Which biaxial strain in the (11-20) plane gives AlIn2P3 (P3m1) the wanted minimum direct gap?

Here I looked for the biaxial strain in the (11-20) plane that gives AlIn2P3 (P3m1) a minimum direct gap of 1.83 eV, allowing a deviation of 0.02 eV. All runs used HSE06@PBE in GPAW. The structures were not relaxed with the same method. That step had been done with PBE beforehand. Since the calculations can only be done at -1, 0, +1 and +2 %, the question really comes down to which of these settings gets closest.

At +1 %, the starting point, the result is 1.60 eV. Since the result falls short and one run says nothing about the direction, the next step is simply a test at -1 %. That gives 1.82 eV. Since this is within the tolerance, the search is finished, with two runs in total.